Here we search for the pressure that brings the volume per atom of YN (rock salt) to 14.29 Å³ within 0.01 Å³, using PBEsol in the unnamed plane-wave code. Our choice is restricted to -2, -1, 0, 0.3, 3 and 10 GPa, because these are the only settings at which a run can be done.

The first run, at 0 GPa, gives 14.31 Å³.

At this point the value is too high. Recall that pressure lowers the volume per atom. Following this, we move to 0.3 GPa, which gives 14.29 Å³.

This matches the target of 14.29 Å³ within the tolerance, so the search stops after two runs.